Which strain along [001] under uniaxial stress gives AlGa3As2P2 (Pmm2) a band gap of 0.98 eV, allowing 0.01 eV? The answer comes from calculations with PBE+D3, run in CP2K. The structures used here come from an earlier relaxation with PBE. Runs can only be done at -1, 0, +1 and +2 %. Nothing in between is available.

We start at 0 % and obtain 1.07 eV. This is too high, and a single run does not show which way to go. A second run at +1 % gives 1.03 eV.

A straight line through the last two runs reaches the target at about +2.2 %. The nearest available setting is +2 %, which gives 0.98 eV. This lies within the tolerance, and the search ends.